This section looks for a shear modulus of 95.7 GPa, to within 1.0 GPa, among 10 crystals of three elements. The shear modulus of each candidate is computed separately with SevenNet-0 in SevenNet. The table below lists the mean nearest-neighbour distance of each candidate from earlier calculations.

| candidate | structure | mean nearest-neighbour distance (Å) |
|---|---|---|
| Ba2NbO4 | I4/mmm | 2.25 |
| Si3Ge3Sn2 | Pm | 2.48 |
| ZrGeO4 | I-4m2 | 1.95 |
| AlCu2Ru | F-43m | 2.55 |
| Nb6GaPt | Pm-3 | 2.67 |
| Ga3BP4 | P-43m | 2.16 |
| Ti5SnAs6 | C2/m | 2.61 |
| Mg3ZnSe4 | Cmmm | 2.73 |
| AlGa2N3 | P6_3mc | 1.93 |
| YInO3 | R32 | 2.21 |

Among crystals of three elements, a larger mean nearest-neighbour distance has mostly gone with a lower shear modulus in earlier results, and the search uses this as a guide. A first calculation for Ba2NbO4 gives 39.7 GPa. This lies below the target. With its smaller mean nearest-neighbour distance of 1.93 Å, AlGa2N3 is calculated next and gives 95.2 GPa. The crystal matches the target value 95.7 GPa within the tolerance, which ends the search.